Finding the right strain along [11-20] under uniaxial stress for the mean nearest-neighbour distance of Ga4TeSe3 (P3m1)

The aim was a mean nearest-neighbour distance of 2.5047 Å for Ga4TeSe3 (P3m1), within 0.0010 Å, by adjusting the strain along [11-20] under uniaxial stress. All runs were vdW-DF-cx calculations in SIESTA 5.4.2. The calculations can only be run at -2.4, -1.2, 0, +1.2 and +2.4 %.

A first calculation at -1.2 % came out at 2.5024 Å. So far the value had come out too low. As stretching a crystal usually moves its atoms apart, the sensible next step was 0 %, and that run gave 2.5073 Å. None of the available settings gets within the tolerance. The target of 2.5047 Å sits between the results for -1.2 % and 0 %, adjacent settings, and the better of them is -1.2 % with 2.5024 Å. A linear interpolation suggests the target would be reached at about -0.6 %.